### Screening crystals of space group P2/m by effective hole mass

Which of 12 crystals of space group P2/m has an effective hole mass of 1.489 mₑ, within 0.050 mₑ? We calculate the effective hole mass for one candidate at a time with r2SCAN in VASP 6.6.1.

We already know the band gaps from earlier calculations. They are:

```
candidate    band gap (eV)
ScAg2BiS4             1.10
Sc5InN6               0.92
TiGe3O8               1.84
YSc4AlN6              0.56
ScAg2SbS4             0.54
YSc2N3                0.39
ZrHf2TiO8             2.72
Ca2Mg4Se3S3           3.08
YScAl2N4              1.04
Sc3AlIn2N6            1.39
Cu7AgO4               0.71
ScAg2AsS4             0.40
```

For crystals of space group P2/m, earlier results show that a larger band gap mostly goes with a larger effective hole mass. This guides the choice. Starting with ZrHf2TiO8, we obtain 1.974 mₑ. This lies above the target. We move to a smaller band gap and pick TiGe3O8 (1.84 eV). It gives 1.464 mₑ. So this crystal is the one. The search took two runs.